Among 14 crystals of space group P-3m1, which one reaches a band gap of 1.2 eV within 0.2 eV? PBE0@PBE calculations in GPAW 26.7.0 test one candidate at a time. The crystal structures were relaxed with PBE+D3(BJ) beforehand. The mean atomic mass of each candidate is already known:

| candidate | mean atomic mass (u) |
|---|---|
| Ga2TeSe | 86.50 |
| MgB2I8 | 96.47 |
| WMoSe4 | 99.28 |
| Sn2Se3S | 84.40 |
| GeSn3Se6S2 | 80.56 |
| ZrHfS4 | 66.33 |
| Hf3SnS8 | 75.89 |
| AlBN2 | 16.45 |
| WMoS4 | 68.01 |
| GaInSe2 | 85.62 |
| MoTeSe | 100.84 |
| Mg2H2O3 | 14.09 |
| MgB2Br8 | 62.29 |
| ZrMo2O8 | 37.37 |

For crystals of space group P-3m1, earlier results link a higher mean atomic mass to a smaller band gap in most cases. The choice of the next candidate follows this trend.

1. First comes AlBN2. Its band gap is 4.3 eV.
2. Since the value lies above the target, WMoS4 is chosen next for its higher mean atomic mass of 68.01 u. It yields 1.9 eV.
3. Drawing a straight line through the last two results gives a mean atomic mass of about 83.05 u. Sn2Se3S, with 84.40 u, lies nearest and yields 1.8 eV.
4. The result is too high. A crystal with a higher mean atomic mass follows, MgB2I8 at 96.47 u, and gives 2.3 eV.
5. This goes against the rule of thumb: the value for MgB2I8 lies further from the target. Other factors besides the mean atomic mass play a part. Since the value lies above the target, MoTeSe is chosen next for its higher mean atomic mass of 100.84 u. It yields 1.4 eV.

Its result meets the target of 1.2 eV within the tolerance, and the search among the crystals ends.